Screening crystals of space group P4/mmm by their Young's modulus

Calculations with SevenNet-l3i5 in SevenNet are used to identify which of 10 crystals of space group P4/mmm reaches a Young's modulus of 188 GPa, within 7 GPa, by taking the candidates one at a time.

The table below lists, for each candidate, the mean nearest-neighbour distance obtained in earlier calculations.

| candidate | mean nearest-neighbour distance (Å) |
|---|---|
| MnCdTe2 | 2.99 |
| LiCuBr2 | 2.70 |
| MnCrSe2 | 2.67 |
| TiNbAl5Co | 2.71 |
| Mn6GeSn | 2.62 |
| Ba3ZrHf2O9 | 2.28 |
| TaPbNO2 | 2.20 |
| La2TiRuO6 | 2.12 |
| Co2RuMo | 2.60 |
| ScAlP2 | 2.59 |

Among crystals of space group P4/mmm, a larger mean nearest-neighbour distance has mostly gone together with a lower Young's modulus in earlier results, and the search uses this to decide which candidate to try.

We start with ScAlP2, for which the calculation gives 88 GPa. That result is too low, so a crystal with a smaller mean nearest-neighbour distance comes next: TaPbNO2, whose mean nearest-neighbour distance is 2.20 Å. It gives 261 GPa. A straight line through the last two results puts the target at a mean nearest-neighbour distance of about 2.36 Å. Of the candidates left, Ba3ZrHf2O9 comes nearest, at 2.28 Å, and it gives 236 GPa. The results gathered so far, read alongside the rule that steered the search, point to a mean nearest-neighbour distance somewhere between 2.28 Å and 2.59 Å for the crystal we are looking for. None of the remaining candidates lies in that range, so the search stops here. Of all the crystals computed, Ba3ZrHf2O9 came nearest, at 236 GPa.